I want the biaxial strain in the (0001) plane at which Mo2TeSeS2 (P3m1) has a density of 6.588 g/cm³, to within 0.010 g/cm³. To find it, I run rev-vdW-DF2 calculations in Quantum ESPRESSO. The settings available to me are -3, -2, -1 and 0 %, and nothing in between.

My first calculation is at -2 %, and the result is 6.485 g/cm³.

So far the value is too low. From physics, stretching a crystal usually lowers its density. I therefore continue with -3 %, and the result is 6.588 g/cm³.

Answer: -3 %. The value there, 6.588 g/cm³, meets the target after two runs.